I am looking for a crystal among 8 crystals of space group P4/nmm whose c-axis product of resistivity and mean free path is 49.640 ×10⁻¹⁶ Ω m², within 1.000 ×10⁻¹⁶ Ω m². Each candidate is calculated in turn with r2SCAN in the unnamed plane-wave code.

Below, the candidates are listed with their volume per atom, taken from earlier calculations.

```
candidate,volume per atom (Å³)
TiRuGe,16.12
ScTiSi,18.12
HfTaSi,17.70
ZrAg,20.01
IrRu,13.86
NaZnGe,20.11
TiTaCu,15.47
NbSiC,11.89
```

For crystals of space group P4/nmm, those whose volume per atom is larger have mostly had a c-axis product of resistivity and mean free path that is larger as well, according to earlier results. That guides which candidate comes next. I start with NbSiC, which gives 3.936 ×10⁻¹⁶ Ω m². Since the value is too low, a larger volume per atom is needed. NaZnGe has 20.11 Å³ and gives 48.997 ×10⁻¹⁶ Ω m². With this, the crystal that meets the target of 49.640 ×10⁻¹⁶ Ω m² is found, and the search ends.